**Search for the pressure at which CoNiSi2 (Pmc2_1) reaches a given lattice parameter b**

At which pressure does the lattice parameter b of CoNiSi2 (Pmc2_1) reach 5.804 Å, within 0.004 Å? Calculations with PBE in VASP 6.6.1 answer this. Calculations can be run at 0, 3, 6, 9 and 12 GPa and at no other settings.

The search starts at 0 GPa with a result of 5.829 Å. So far the value is too high. Given that pressure usually shortens the lattice parameters, 3 GPa is run next and produces 5.806 Å. The result lies within the tolerance of the target, and the search stops after two runs.